At which pressure does WSnS4 (P2/m) have a mean nearest-neighbour distance of 2.4343 Å, to within 0.0006 Å? We address this with rev-vdW-DF2 calculations in VASP. Only the settings 0, 1, 2 and 3 GPa were available for the runs.

A first calculation at 0 GPa returns 2.4459 Å.
The result so far is too high. It is known that pressure usually brings the atoms closer together. The next run therefore uses 2 GPa. It gives 2.4383 Å.
The last two runs suggest, on a straight line, a setting of about 3.1 GPa. The closest available choice is 3 GPa, which gives 2.4347 Å.
The result falls within the tolerance. In total, the search took three runs.